Target: a volume per atom of 22.681 Å³, within 0.200 Å³. Candidates: 10 crystals of space group Ima2. Each is calculated in turn with GFN1-xTB, using tblite.

The table lists the known mean atomic mass of each candidate.

| candidate | mean atomic mass (u) |
|---|---|
| B2PN | 16.7 |
| GaAlAs2 | 61.6 |
| SiGe5Sn2 | 78.6 |
| GaAlP2 | 39.7 |
| AlInP2 | 50.9 |
| Al2AsP | 40.0 |
| Al3GaSbAs3 | 62.1 |
| In2AsP | 83.9 |
| Al2GaInAsP3 | 50.8 |
| AlGa2InAsP3 | 56.1 |

Earlier results for crystals of space group Ima2 show that those with a higher mean atomic mass mostly have a larger volume per atom. This guides the choice.

1. For AlInP2, the first candidate, the volume per atom is 23.768 Å³.
2. Too high, so next a crystal with a lower mean atomic mass: Al2GaInAsP3, at 50.8 u. It gives 22.702 Å³.

This crystal meets the target 22.681 Å³, and the search ends.